The task: find among 13 tantalum-doped crystals that contain aluminium one whose change in volume per atom is -0.835 %, within 0.060 %. I worked through the candidates one at a time with r2SCAN in the unnamed code.

Before choosing, it helps to look at the distance to the site's neighbours of the candidates, which earlier calculations have already supplied. The table below gathers them.

| candidate | crystal structure | defect | mean distance to neighbours (Å) |
|---|---|---|---|
| Ti3VAl2C2 | P3m1 | Ta-doped, cell of 32 atoms | 2.14 |
| HfAl2 | P6_3/mmc | Ta-doped, cell of 36 atoms | 3.08 |
| TiAl | P4/mmm | Ta-doped, cell of 32 atoms | 2.84 |
| TiNbAl2Ru4 | R-3m | Ta-doped, cell of 32 atoms | 2.64 |
| LiZrAlPd | F-43m | Ta-doped, cell of 32 atoms | 2.68 |
| AlRu | CsCl type | Ta-doped, cell of 32 atoms | 2.75 |
| Ti3AlC | Pm-3m | Ta-doped, cell of 40 atoms | 2.14 |
| Al5Mo | R-3c | Ta-doped, cell of 48 atoms | 2.79 |
| Hf2AlPt2Sb | I-42d | Ta-doped, cell of 24 atoms | 2.94 |
| TiAl2 | I4_1/amd | Ta-doped, cell of 24 atoms | 2.83 |
| TiAlCu2 | Heusler | Ta-doped, cell of 32 atoms | 2.62 |
| TiAl2W3C2 | P3m1 | Ta-doped, cell of 32 atoms | 2.15 |
| Sr2AlMoO6 | Fm-3m | Ta-doped, cell of 40 atoms | 1.98 |

Among tantalum-doped crystals that contain aluminium, earlier results suggest that a larger distance to the site's neighbours mostly goes with a smaller change in volume per atom. That gave me a way to choose.

The first candidate is Ta-doped Ti3AlC, and its change in volume per atom comes out as 0.285 %. Since the value is too high, I chose Ta-doped AlRu, with a distance to the site's neighbours of 2.75 Å, which is larger. The result is 1.638 %. Against the rule of thumb, the result for Ta-doped AlRu drifted away from the target. The distance to the site's neighbours alone does not decide, and I went on. Since the value is too high, I chose Ta-doped HfAl2, with a distance to the site's neighbours of 3.08 Å, which is larger. The result is -0.831 %. This is the crystal I was looking for, and the search ends after three runs.